For Si3GeSnC3 (P3m1), we need the biaxial strain in the (11-20) plane at which its density comes to 4.413 g/cm³ within 0.020 g/cm³. We find it with PBE runs in GPAW. Runs can only be done at -1.2, 0, +1.2 and +2.4 %.

The first run, at 0 %, gives 4.521 g/cm³. Next comes +2.4 %, chosen because stretching a crystal usually lowers its density and the value so far is too high. This run gives 4.363 g/cm³. Linearly, the last two runs point to about +1.6 %. Running at +1.2 %, the nearest available, yields 4.443 g/cm³. Closest to 4.413 g/cm³ is +1.2 %, with 4.443 g/cm³, but it still lies outside the tolerance, as does its neighbour in the pair +1.2 % and +2.4 %. The target lies between their results. Drawing a straight line between them, it would be met at about +1.6 %.